The aim here is to find the biaxial strain in the (001) plane at which the strain normal to the plane of AlIn3Sb3N (Pmm2) reaches −1.270 %, within 0.100 %. Calculations with PBE in Quantum ESPRESSO 7.5 provide the answer. Runs are available at -1, -0.5, +0.5 and +1 % and at no other settings.

At −0.5 %, the opening run comes out at 0.626 %. So far the result is too high. Physics offers a guide here: a crystal that is stretched in a plane usually gets thinner across it. Following that hint, the next run uses +0.5 % and yields −0.615 %. A straight line through the last two runs reaches the target at about +1.03 %. The nearest available setting is +1 %, which gives −1.231 %. That falls inside the tolerance, which brings the search to a close.

The table below lists every run described above, in the order in which it was carried out.

```
strain (%)	normal strain (%)
-0.5	0.626
0.5	-0.615
1	-1.231
```